## Films that contain palladium: screening for a target maximum atomic spin moment

Of 8 films that contain palladium, the one whose maximum atomic spin moment equals 0.707 μB to within 0.090 μB is to be identified. Calculations are done singly, with PBE using SIESTA. The geometries were not relaxed in these calculations but taken from an earlier relaxation with PBEsol. The candidates and their density of states near the Fermi level, as obtained in earlier calculations, are as follows.

| candidate | crystal structure | film | DOS within 0.2 eV of the Fermi level (states/eV per atom) |
|---|---|---|---|
| FePd(11-20) | R-3m | 6.7 Å | 0.903 |
| Ni5Pd(100) | – | 8 Å, Ni at the surface | 1.670 |
| Ni6PdPt(110) | – | 8 Å, Pt at the surface | 1.704 |
| CoNi2Pd2(110) | I4mm | 7.4 Å | 1.440 |
| Ni3AuPd(100) | – | 7 Å, Au at the surface | 1.627 |
| Co3Pd2(110) | I4/mmm | 3.7 Å | 1.235 |
| Co2Pd3(001) | – | 10 Å, Co at the surface | 1.249 |
| MnCoNiPd(110) | Pmm2 | 8.5 Å | 0.900 |

Among films that contain palladium, a higher density of states near the Fermi level has in earlier results mostly gone with a smaller maximum atomic spin moment, and the selection is made accordingly. The first calculation, for Co2Pd3(001), yielded 2.078 μB. The value lies above the target. The next calculation was for Ni3AuPd(100), which has a higher density of states near the Fermi level (1.627 states/eV per atom), and the result was 0.769 μB. This identifies the crystal in question, and no further candidates were examined.